Using SIESTA with PBEsol, we calculate the density of states near the Fermi level of 13 crystals that contain hafnium one at a time, until one reaches 0.160 states/eV per atom within 0.020 states/eV per atom.

Below, each candidate is listed with its volume per atom from earlier calculations.

```
candidate            volume per atom (Å³)
Hf4WC5 (R-3m)                      11.780
Ca3Hf3Ge2C2 (P-4m2)                19.223
Hf3Pd5 (P4/mmm)                    16.755
HfB2 (P6/mmm)                       9.756
LaHfN2 (P4/mmm)                    14.740
ZrHfMo2N4 (P2/m)                   10.832
Hf2PC (R-3m)                       14.784
Hf2TaC3 (I4/mmm)                   11.781
Zr2HfNiSi4 (Pm)                    16.151
Zr3Hf2C5 (R-3m)                    12.568
HfTiC2 (Pmmn)                      11.181
Hf2Zn (I4/mmm)                     18.848
ScHfSb (P4/nmm)                    22.319
```

The choice is guided by earlier results for crystals that contain hafnium: where the volume per atom is larger, the density of states near the Fermi level is mostly higher as well. A first run on Hf2PC yields 0.296 states/eV per atom. With the result too high, we turn to Zr3Hf2C5, which has a smaller volume per atom (12.568 Å³). Result: 0.149 states/eV per atom. Zr3Hf2C5 meets the target with 0.149 states/eV per atom, after two runs.